## Tuning the minimum direct gap of MgF2 (rutile) by biaxial strain in the (001) plane

At which biaxial strain in the (001) plane does the minimum direct gap of MgF2 (rutile) reach 7.099 eV, within 0.020 eV? Calculations with PBE in PySCF answer this. The crystal structures had been relaxed with PBEsol before these calculations. Calculations can be run at -3.6, -2.4, -1.2 and 0 % only.

Starting at -3.6 % gives 7.235 eV. Run one, at the limit of the range, gave too high a value, which leaves the settings on one side. Of these, -1.2 % is next and yields 7.066 eV. Since the target falls between the results at -3.6 % and -1.2 %, the next run is at -2.4 %: 7.153 eV. The search ends without a match. The results for -2.4 % and -1.2 %, which are neighbours, bracket 7.099 eV, yet both fall outside the tolerance. The closest is -1.2 % at 7.066 eV, and linear interpolation puts the target near -1.7 %.